**Finding the biaxial strain in its plane that gives NbIBrO (single layer) a chosen electron affinity**

We look for the biaxial strain in its plane at which NbIBrO (single layer) has an electron affinity of 4.51 eV, within 0.02 eV, using SCAN in VASP 6.6.1. The structures used here come from an earlier relaxation with PBE. Keep in mind that runs can be done only at -1.5, 0, +1.5 and +3 %.

The first run, at 0 %, gives 4.38 eV.

The result lies too low. A single run shows no direction, so we add one at +1.5 %, giving 4.27 eV.

A linear estimate from the last two runs puts the target near -1.8 %. We run at -1.5 %, the closest setting available, and get 4.51 eV.

This result is close enough to 4.51 eV, so we stop here.